This section finds the pressure that gives RuSe2 (Pa-3) an entropy at 298 K of 26.4 J/(K·mol of atoms), within 0.1 J/(K·mol of atoms). All runs used PBEsol as implemented in Quantum ESPRESSO. Only 0, 1.5, 3, 4.5 and 6 GPa are available as settings for the runs.

At 0 GPa, the result is 26.8 J/(K·mol of atoms). Since the first run used an extreme setting and came out too high, the search could only continue in one direction. 1.5 GPa was next and gave 26.4 J/(K·mol of atoms). This meets the target within the tolerance. The search required two runs.